Adjusting biaxial strain in the (110) plane to reach a target density for NiCu3Ru (I4mm)

The aim here is to find the biaxial strain in the (110) plane for which NiCu3Ru (I4mm) has a density of 10.200 g/cm³, to within 0.010 g/cm³. Calculations were carried out with VASP at the PBEsol level. Runs are available at -2.4, -1.6, -0.8 and 0 % and at no other settings.

At 0 %, the calculated value is 10.013 g/cm³.

The value obtained so far is too low. Since stretching a crystal usually lowers its density, the next run was made at -0.8 %, which gives 10.074 g/cm³.

From the last two runs, a linear estimate puts the target at approximately -2.45 %. At -2.4 %, the closest available setting, the value is 10.207 g/cm³.

This meets the target within the tolerance, and the search is therefore complete.